## Identifying a crystal with the required ionisation energy from among films with (11-20) faces that contain phosphorus

This memo sets out a search among 11 films with (11-20) faces that contain phosphorus for an ionisation energy of 5.08 eV within 0.04 eV, calculating one candidate at a time with PBEsol in VASP 6.6.1.

The band gap of each candidate is known from earlier calculations and is listed below.

```
candidate,crystal structure,film,band gap (eV)
RbBa2PCl2(11-20),P-6m2,4.5 Å,1.17
Al4AsP3(11-20),R3m,3.9 Å,2.10
Ga5As3P2(11-20),R3m,7.9 Å,0.98
Ga2In3As2P3(11-20),R3m,4.1 Å,1.65
AlGa2As2P(11-20),P3m1,5.9 Å,0.24
AlInSbP(11-20),P3m1,4.2 Å,1.69
AlGaPN(11-20),–,"8 Å, N at the surface",0.17
AlBPN(11-20),P3m1,9.5 Å,1.51
Al2PN(11-20),R3m,3.5 Å,2.66
Ga2PN(11-20),R3m,5.3 Å,0.68
GaIn3P4(11-20),R3m,6.1 Å,0.51
```

Among films with (11-20) faces that contain phosphorus, a larger band gap has generally gone with a higher ionisation energy in earlier results, and the search is steered accordingly.

We began with Al2PN(11-20), which gives 5.92 eV. Being too high, this points towards a smaller band gap. The candidate AlInSbP(11-20), with a band gap of 1.69 eV, gives 5.44 eV. From the last two results, a linear estimate puts the target at a band gap of roughly 0.96 eV. Among those left, Ga5As3P2(11-20) is nearest with 0.98 eV. It yielded 5.11 eV. The result lies within tolerance of the target of 5.08 eV, so the search closes with this crystal.